Screening crystals that contain palladium by Young's modulus

Which of 12 crystals that contain palladium has a Young's modulus of 54 GPa, within 6 GPa? Candidates are calculated one at a time with MACE-MPA-0 using MACE 0.3.16.

Each candidate has a known formation energy from previous calculations. The table shows these values.

```
candidate	formation energy (eV/atom)
CoPdSn2 (Pnnm)	-0.222
Ni5Pd2 (Immm)	0.041
MnFe4Pd2Pt (Pmmm)	-0.036
NiPdSiGe (P2_1)	-0.418
Fe2Ni2PdPt3 (Pmmm)	-0.178
Ni2Pd4Sn3 (Amm2)	-0.372
AlCd2Pd (Pm)	-0.273
EuPdSb (P6_3/mmc)	-0.950
Fe3PdPt (P4mm)	-0.093
Ti2PdPt (Pmm2)	-0.752
Pd3Ru3Si2Ge (P-6)	-0.406
NiPdRu2Si2 (P-6m2)	-0.313
```

Among crystals that contain palladium, a higher formation energy usually goes with a higher Young's modulus. The search uses this to pick the next candidate.

The first crystal tried is CoPdSn2, with a Young's modulus of 86 GPa. The last result is too high. A lower formation energy should help, so Ni2Pd4Sn3 (-0.372 eV/atom) is calculated. It gives 100 GPa. Ni2Pd4Sn3 did not follow the tendency. Its result is further from the target. The formation energy is not the whole story, and the search goes on. A result above the target was obtained, so Ti2PdPt was selected, having a lower formation energy of -0.752 eV/atom. The calculation gave 111 GPa. The result for Ti2PdPt moved away from the target, against the rule of thumb. So the formation energy is not all that counts. The search goes on. With the value too high, the next choice is EuPdSb, whose formation energy of -0.950 eV/atom is lower. The calculation gives 57 GPa. The search is complete after four runs. This crystal meets the target.